Target: a maximum zone-centre phonon frequency without LO shift of 510 cm⁻¹ ± 2 cm⁻¹ for ScBiTeO2 (I4mm). Parameter varied: biaxial strain in the (110) plane. Method: PET-OMAD-S, UPET. The protocol allows calculations at -3, -2, -1 and 0 % and at no intermediate or further settings.

First setting: −1 %. Result: 479 cm⁻¹. This is too low. As the direction is not yet known, a second run is made at −2 %, giving 496 cm⁻¹. The last two runs, joined by a straight line, place the target at about −2.8 %. At −3 %, the nearest setting available, the result is 511 cm⁻¹. This is within the tolerance, and the search ends.